### Screening crystals that contain silicon for a given mean nearest-neighbour distance

Among 12 crystals that contain silicon, one with a mean nearest-neighbour distance of 2.550 Å, within 0.030 Å, is sought. Calculations use PBE in CP2K 2026.2, for one candidate at a time. The mean atomic mass of each candidate is already known. The table lists it.

\begin{tabular}{lrr}
\hline
candidate & structure & mean atomic mass (u) \\
\hline
Si2AsP3O14 & P1 & 22 \\
Si3Sn2C & P3m1 & 56 \\
SiGeN2O & Cm & 29 \\
CoNi2Si6 & I4/mmm & 38 \\
PtSi & Pmma & 112 \\
Zr2NbNiSi4 & Pm & 56 \\
TiMoSi4 & Amm2 & 43 \\
Ti3Ir3Si2Ge & P-62m & 94 \\
TiSiGe2 & P-4m2 & 55 \\
NbSi3Ge2C2 & Amm2 & 43 \\
SnSiO4 & I-4m2 & 35 \\
SnSiO4 & P-42\_1m & 35 \\
\hline
\end{tabular}

Earlier work on crystals that contain silicon shows a trend. A higher mean atomic mass mostly comes with a larger mean nearest-neighbour distance. The next candidate is chosen with this in mind.

The search begins with Si3Sn2C, which gives a mean nearest-neighbour distance of 2.280 Å. This lies below the target. We therefore try Ti3Ir3Si2Ge, whose mean atomic mass is higher, at 94 u. Its result is 2.506 Å. Too low. The next candidate should have a higher mean atomic mass. PtSi, at 112 u, gives 2.558 Å. This meets the target of 2.550 Å, so the search ends here.